Search among 11 crystals that contain indium for a band gap of 0.604 eV, within 0.100 eV. Method: HSEsol in VASP 6.6.1, one candidate per run. Geometry relaxation was done separately, with r2SCAN.

The table lists the mean atomic mass of each candidate, known beforehand.

```
candidate    structure  mean atomic mass (u)
Y2ScIn3N6           C2                  54.3
ScAl3In4N8          Pm                  43.6
GaIn5As3P3        P3m1                  80.1
HfIn2SiO7           Cm                  49.8
YScIn2N4          P4mm                  52.4
AlGa2In3Sb6         Cm                 103.5
Na3InF6          Fm-3m                  29.8
AlGa2In2P5         R3m                  55.1
Mg2VInO6            Cc                  31.0
Sc2GaInSe6          R3                  74.8
ScGa2InN4         P4mm                  44.4
```

Among crystals that contain indium, a higher mean atomic mass mostly goes with a smaller band gap, according to earlier results. The search uses this.

Starting with AlGa2In2P5, the calculation gives 1.568 eV. A candidate with a higher mean atomic mass should bring the value down. The next one is Sc2GaInSe6, whose mean atomic mass is 74.8 u, and it gives 1.606 eV. The result for Sc2GaInSe6 moved away from the target, against the rule of thumb. Mean atomic mass is not all that counts. The search continues. A candidate with a higher mean atomic mass should bring the value down. The next one is GaIn5As3P3, whose mean atomic mass is 80.1 u, and it gives 0.654 eV. This is the crystal that was sought. The search ends.